Which share of Ti replaced by V brings the band gap of TiO2 (Pbca) to 2.737 eV? We accept results within 0.050 eV. Each run is done with the unnamed plane-wave code at the HSE12s level. The crystal structures were relaxed beforehand with r2SCAN. Runs are only possible at 0, 37.5, 50, 87.5 and 100 %.

Starting point: 0 %. This gives 4.197 eV.

The opening run used one end of the settings. Its value is above what we want. Only the settings on one side can help now. With 37.5 %, the result is 3.115 eV.

Drawing a straight line through the last two results gives about 51 %. The next run is at 50 %, the nearest option. The result is 3.001 eV.

A straight line through the last two runs reaches the target at about 79 %. The nearest available setting is 87.5 %, which gives 2.751 eV.

That is close enough to 2.737 eV. We stop after four runs.